Calculations with EAM, run in LAMMPS, are made one candidate at a time to find which of 8 crystals of space group Cmmm reaches a density of 16.36 g/cm³, within 0.30 g/cm³.

The table below lists the mean atomic mass of each candidate, which is already known.

```
candidate	mean atomic mass (u)
TaW3	183
FePd3	94
FePt3	160
AgAu3	175
Ni3Pt	93
TiW	116
FeCoPt2	126
FeNi3	58
```

The choice here is guided by earlier results for crystals of space group Cmmm: a higher mean atomic mass mostly comes with a higher density.

Calculating TiW first gives a density of 11.46 g/cm³. Since the value is too low, we turn to AgAu3, with a higher mean atomic mass of 175 u. The result is 17.25 g/cm³. Next comes FePt3, whose mean atomic mass of 160 u is closest to the linear estimate of 166 u. Its result is 19.20 g/cm³. For FePt3, the result moved away from the target. This shows that the mean atomic mass is not the whole story. The search goes on from here. To bring the value down, the search moves to a lower mean atomic mass. With 126 u, FeCoPt2 is chosen, and it gives 16.32 g/cm³. This is the crystal that was sought, and no further candidates need to be checked.